# Selection of a crystal by substitution energy from oxygen-doped crystals that contain nitrogen

Among 9 oxygen-doped crystals that contain nitrogen, a crystal with a substitution energy of −1.20 eV, within 0.06 eV, was sought. Candidates were calculated one after another with PBE in Quantum ESPRESSO.

The following table gives the change in volume per atom of the candidates, as found in earlier calculations.

```
candidate	crystal structure	defect	change in volume (%)
Si2GeN4	Pm	O-doped, cell of 28 atoms	1.32
Ti3Al2MoN2	P3m1	O-doped, cell of 32 atoms	-0.13
Ti4C3N	R-3m	O-doped, cell of 32 atoms	0.32
TaMoN	P4/nmm	O-doped, cell of 24 atoms	0.29
Ta6CN2	P-31m	O-doped, cell of 27 atoms	0.22
Ti2NbN3	P-3m1	O-doped, cell of 24 atoms	0.41
WN	WC type	O-doped, +1.2% biaxial strain in the (0001) plane, cell of 36 atoms	1.48
Sc4InN5	C2/m	O-doped, cell of 30 atoms	-0.14
Ge2SiN4	P2_1/m	O-doped, cell of 28 atoms	1.69
```

The choice of candidates followed earlier results for oxygen-doped crystals that contain nitrogen, in which a larger change in volume per atom mostly came with a higher substitution energy.

Calculation began with O-doped Ta6CN2, whose substitution energy came out at −0.43 eV. The result exceeded the target, and O-doped Sc4InN5, whose change in volume per atom was −0.14 %, was chosen for its smaller change in volume per atom. It gave −2.76 eV. This was too low, so a crystal with a larger change in volume per atom came next: O-doped Ti3Al2MoN2, with −0.13 %. It gave −1.17 eV. The result matched the target of −1.20 eV within the tolerance, so this crystal was the one sought.